The aim is to find, among 13 films that contain indium, one with a surface energy of 0.401 J/m², within 0.070 J/m². Candidates are calculated one after the other with PET-OMAD-S in UPET 0.3.1.

From earlier calculations, the mean nearest-neighbour distance is known for each candidate. The values are:

\begin{tabular}{lrrr}
\hline
candidate & crystal structure & film & mean nearest-neighbour distance (Å) \\
\hline
In2BAs3(100) & Imm2 & 5.9 Å & 2.25 \\
In2Ge2O7(110) & C2/m & 16.0 Å & 1.83 \\
Al2GaInN4(100) & I-4 & 11.3 Å & 1.88 \\
AlIn2AsP2(11-20) & P3m1 & 8.3 Å & 2.45 \\
GaIn2P3(100) & I-4m2 & 6.1 Å & 2.45 \\
In2SbP(11-20) & R3m & 6.6 Å & 2.61 \\
ScAlInN3(11-20) & P3m1 & 7.8 Å & 2.07 \\
In3As2P(010) & Imm2 & 12.7 Å & 2.57 \\
InTe(101) & I4/mcm & 10.8 Å & 2.90 \\
Al2Ga2InAs5(010) & Cm & 4.1 Å & 2.43 \\
InAs(110) & zinc blende & 13.1 Å & 2.62 \\
InAuSe2(11-20) & R3m & 8.6 Å & 2.51 \\
GaInAs2(11-20) & R3m & 4.2 Å & 2.48 \\
\hline
\end{tabular}

Earlier results for films that contain indium show that those with a larger mean nearest-neighbour distance mostly have a lower surface energy. This guides the choice of candidates.

The first candidate is InAs(110). Its surface energy comes out as 0.522 J/m².

The result exceeds the target. Next comes InTe(101), whose mean nearest-neighbour distance is larger at 2.90 Å. Result: 0.407 J/m².

The crystal meets the criterion, so no further candidate is needed. Total: two runs.